The question here is at which biaxial strain in the (0001) plane the density of HfS2 (CdI2 type) reaches 6.375 g/cm³, within 0.010 g/cm³. Calculations with LDA in VASP answer it. Keep in mind that we can only run the calculations at -1, -0.5, 0, +0.5 and +1 %, so the answer has to be one of those settings.

Starting at 0 %, the value is 6.478 g/cm³.

The current result is too high, and stretching a crystal usually lowers its density. Putting those two together, the next setting to try was +1 %. It gave 6.373 g/cm³.

That is within the tolerance, so the search stops here.

To hit 6.375 g/cm³ exactly, interpolation between the runs suggests a setting near +0.981 %.